The task is to find the biaxial strain in the (110) plane that brings the strain normal to the plane of FeNi6Pt (P4/mmm) to -0.411 %, within 0.080 %. Each run uses EAM in LAMMPS. Only the settings -1, -0.5, +0.5 and +1 % are available for this search.

The initial setting is -0.5 %, and the result is 0.435 %.

The value so far is too high. Since a crystal that is stretched in a plane usually gets thinner across it, the search moves to +0.5 %, which gives -0.399 %. With this result inside the tolerance, the search concludes after two runs.